We want the strain along [1-100] under uniaxial stress at which NiO (R-3m) has a density of 6.75 g/cm³. A deviation of up to 0.01 g/cm³ is acceptable. The calculations use rigid-ion Morse in LAMMPS. Runs are available only at -2, -1, 0, +1 and +2 %.

The search starts at −1 %, which gives 6.78 g/cm³.

At this point the value is too high. A known fact helps here: stretching a crystal usually lowers its density. It points the search toward 0 %. The value for 0 % is 6.75 g/cm³.

The result is close enough to 6.75 g/cm³. The search is complete after two runs.